# Which biaxial strain in the (001) plane sets the mean nearest-neighbour distance of Ti2SnPb3O9 (P4mm) to a given value

For Ti2SnPb3O9 (P4mm), I searched for the biaxial strain in the (001) plane that gives a mean nearest-neighbour distance of 2.040 Å within 0.002 Å, using PBEsol in VASP. The setting can only take the values -1.5, -0.75, 0, +0.75 and +1.5 %.

A first run at +1.5 % yields 2.066 Å. The value so far is too high. Since stretching a crystal usually moves its atoms apart, the next setting to try is +0.75 %, which gives 2.058 Å. The last two runs, joined by a straight line, reach the target at roughly -0.94 %. At -0.75 %, the nearest possible setting, the result is 2.040 Å. That is within the tolerance of the target, so the search stops here after three runs.